### Locating the biaxial strain in the (10-10) plane at which Al2O3 (R-3c) attains a prescribed volume per atom

For Al2O3 (R-3c), the aim is to find the biaxial strain in the (10-10) plane at which the volume per atom comes to 8.32 Å³ within 0.01 Å³. Calculations with PET-MAD-S 1.6, carried out in UPET, settle the matter. The search is confined to the settings -2.4, -1.6, -0.8 and 0 %, since these are the only ones at which a run can be made.

The first run, at 0 %, gives 8.51 Å³. It is known that stretching a crystal usually gives it more volume. With the current value too high, this fixes the side on which the search must continue, and the run with -0.8 % returned 8.41 Å³. A straight line through the last two runs reaches the target at about -1.52 %. The nearest available setting is -1.6 %, which gives 8.32 Å³. That is close enough to 8.32 Å³, so no further run is needed.